**Finding a crystal with a target effective electron mass among crystals that contain oxygen**

Here the search is over 15 crystals that contain oxygen for an effective electron mass of 0.30 mₑ, allowing 0.02 mₑ. The calculations are done one at a time with PW91 in FLEUR MaX-R8.1. For the structures themselves, a relaxation with PBEsol was done first, and these calculations start from it.

Earlier calculations give the minimum direct gap for every candidate, listed below.

| candidate | structure | minimum direct gap (eV) |
|---|---|---|
| GaInAg2O4 | P2/m | 0.5 |
| Al2O3 | C2/m | 5.0 |
| TaAlPb2O6 | Fm-3m | 2.8 |
| LaAlO3 | R-3c | 4.1 |
| BeO | wurtzite | 7.7 |
| Mg2Zn3O5 | Imm2 | 1.5 |
| Li5AgSO2 | P4/mmm | 2.7 |
| LuScAl2O6 | Fm-3m | 1.8 |
| LaLuAl2O6 | R32 | 5.0 |
| YAlO3 | Imma | 4.4 |
| Ba2TiPbO6 | P4/mmm | 1.2 |
| Lu2Hf2O7 | Fd-3m | 2.5 |
| ZrGeO4 | Cmmm | 1.4 |
| Li2GaInO4 | P2/m | 2.9 |
| Ca2ZrHfO6 | P4/mmm | 3.8 |

To choose the next candidate, it helps that for crystals that contain oxygen a larger minimum direct gap has mostly gone with a larger effective electron mass in earlier results.

First up is BeO, and its effective electron mass is 0.60 mₑ.

This is too high. Going to a smaller minimum direct gap leads to Al2O3, at 5.0 eV, which gives 0.38 mₑ.

Drawing a straight line through the last two points, the target corresponds to a minimum direct gap near 4.0 eV. The nearest remaining crystal is LaAlO3 (4.1 eV), which gives 0.89 mₑ.

The rule of thumb fails for LaAlO3, whose result is further off. The minimum direct gap is only part of the picture, so the search continues. Since the result is too high, I moved to a crystal with a smaller minimum direct gap, namely Ba2TiPbO6 (1.2 eV), which gives 0.29 mₑ.

That is within tolerance, so this crystal is the answer to the search.